# Ionisation energy of GaAlP2 (P3m1) as a function of thickness of a film with (11-20) faces

The aim was to find the thickness of a film with (11-20) faces for which the ionisation energy of GaAlP2 (P3m1) equals 6.18 eV within 0.01 eV. All runs used HSE06@PBE in GPAW. Structural relaxation had been carried out beforehand using PBE. Calculations are available only at the following settings: 3.9, 5.8, 7.8 and 9.7 Å.

An initial calculation at 7.8 Å yields 6.14 eV.

The result is too low. Because one run does not reveal the trend, a further calculation at 9.7 Å was carried out, giving 6.07 eV.

The last step went in the wrong direction, so the next run was made on the other side, at 5.8 Å. It gives 6.18 eV.

This lies within the tolerance of the target value, and the search therefore stops here.

The complete set of runs is given in the following table, ordered as they were performed.

```
thickness (Å)	ionisation energy (eV)
7.8	6.14
9.7	6.07
5.8	6.18
```